### The density of Au2Pb (I4_1/amd) as a function of share of Pb replaced by Ge, with a search for a target value

Using r2SCAN in the unnamed code, I searched for the share of Pb replaced by Ge that gives Au2Pb (I4_1/amd) a density of 14.89 g/cm³, within 0.10 g/cm³. Only the settings 0, 25, 50, 75 and 100 % can be calculated here.

My first run is at 75 % and yields 13.51 g/cm³.

That is too low, and from one run I cannot tell which way to go, so I make a second run at 25 %. It gives 14.85 g/cm³. This result is within the tolerance, which ends the search after two runs.